Which share of S replaced by Se gives PtS (P4_2/m) a volume per atom of 19.8 Å³? We accept results within 0.1 Å³. The calculations use tblite with GFN1-xTB. The choice is limited to 0, 12.5, 50 and 100 %. A run at a setting in between is not possible.

We start at 50 %. The result is 18.8 Å³. Too low. With only one point, the direction is unclear. A run at 12.5 % gives 18.0 Å³. By a straight line through the last two runs, the target lies near 97 %. The nearest setting is 100 %. It yields 19.8 Å³. That is within the tolerance, so the search stops here.

The following table collects the runs described above. The first run made is at the top.

\begin{tabular}{lr}
\hline
share replaced (\%) & volume per atom (Å³) \\
\hline
50 & 18.8 \\
12.5 & 18.0 \\
100 & 19.8 \\
\hline
\end{tabular}